A crystal with a chosen surface energy from among films that contain ruthenium

Using the unnamed code with r2SCAN, we calculate the surface energy of 9 films that contain ruthenium, one at a time, until one reaches 2.359 J/m² within 0.080 J/m².

The table below lists the mean nearest-neighbour distance for every candidate, taken from earlier calculations.

| candidate | crystal structure | film | mean nearest-neighbour distance (Å) |
|---|---|---|---|
| Al2CuRu(110) | P4/mmm | 4.3 Å | 2.538 |
| Ru2Mo(110) | C2/m | 5.2 Å | 2.456 |
| RuSi(001) | P2_13 | 7.0 Å | 2.405 |
| Ru3Mo(0001) | P6_3/mmc | 6.4 Å | 2.592 |
| CaRu2O6(11-20) | P-31m | 5.2 Å | 1.866 |
| TaNbRu2(110) | P4/mmm | 8.7 Å | 2.637 |
| RuO3(11-20) | P6_322 | 7.1 Å | 1.785 |
| RuAs2(010) | Pnnm | 15.4 Å | 2.428 |
| LuRu2Si2(100) | I4/mmm | 8.3 Å | 2.480 |

For films that contain ruthenium, earlier results suggest that the surface energy is mostly higher where the mean nearest-neighbour distance is larger, and the search follows this trend. RuAs2(010) comes first, and its surface energy is 1.438 J/m². The value is too low, and TaNbRu2(110), having a larger mean nearest-neighbour distance of 2.637 Å, is therefore examined. It gives 2.564 J/m². The last two results point, on a straight line, to a mean nearest-neighbour distance of about 2.599 Å. The nearest remaining crystal is Ru3Mo(0001), with 2.592 Å, giving 2.678 J/m². Against expectation, Ru3Mo(0001) moved the result away from the target. The mean nearest-neighbour distance is clearly only part of the picture, and we continue. To bring the value down, the search moves to a smaller mean nearest-neighbour distance and takes LuRu2Si2(100) (2.480 Å), which gives 2.419 J/m². That matches the target of 2.359 J/m², so this is the crystal sought.